The question was at which strain along [0001] under uniaxial stress the transverse strain of Ti4AlCoN2 (P-6m2) would come to 0.630 %, with a tolerance of 0.090 %. Calculations with PET-OMAD-S in UPET 0.3.1 were used to answer it. Runs could be carried out only at -3, -1.5, +1.5 and +3 %.

The search began with a run at +1.5 % and a result of −0.355 %. Because a crystal that is stretched in one direction usually shrinks across it, a value that was too low pointed towards −3 %. The run at −3 % gave 0.839 %. Because the runs at −3 % and +1.5 % lay on either side of the target, the calculation was repeated at −1.5 %, between them, giving 0.405 %. No setting met the requirement. The neighbouring settings −3 % and −1.5 % gave results on either side of 0.630 %, and both were outside the tolerance. −3 % came closest, at 0.839 %, and linear interpolation placed the target at roughly −2.3 %.